This search covers 11 films that contain oxygen. The goal is an ionisation energy of 6.4 eV, within 0.1 eV. Candidates are calculated one at a time with PBE in VASP 6.6.1.

For each candidate, the mean nearest-neighbour distance is already known from previous calculations. The table collects them.

| candidate | crystal structure | film | mean nearest-neighbour distance (Å) |
|---|---|---|---|
| CrO2(001) | P4_2/mnm | 5.8 Å | 1.7642 |
| MgSnO2(100) | P4/nmm | 7.8 Å | 2.0267 |
| ZrSiO4(001) | I4_1/a | 5.3 Å | 1.7419 |
| TaNbO5(100) | Pmn2_1 | 3.9 Å | 1.8562 |
| Nb2O5(100) | C2/m | 19.5 Å | 1.8650 |
| ScAlO3(001) | Pnma | 9.9 Å | 1.9302 |
| Ba2PbO4(001) | I4/mmm | 6.7 Å | 2.3849 |
| HfTiO4(001) | P2_1/c | 5.2 Å | 1.8658 |
| SrSnO3(100) | Pnma | 11.6 Å | 2.1412 |
| BaO2(001) | I4/mmm | 10.4 Å | 1.9001 |
| Mg3Zn2O5(100) | C2/m | 4.4 Å | 1.9085 |

Earlier results for films that contain oxygen show a trend. Those with a larger mean nearest-neighbour distance mostly have a lower ionisation energy. We use this to choose the next candidate.

Mg3Zn2O5(100) is calculated first. Its ionisation energy is 4.3 eV.

Too low. We move to a smaller mean nearest-neighbour distance and choose ZrSiO4(001) (1.7419 Å). The result is 7.3 eV.

Draw a straight line through the last two points. It meets the target at a mean nearest-neighbour distance of about 1.7919 Å. We take CrO2(001), with 1.7642 Å, which gives 6.4 eV.

The value agrees with 6.4 eV within the tolerance. So this crystal is the one we wanted.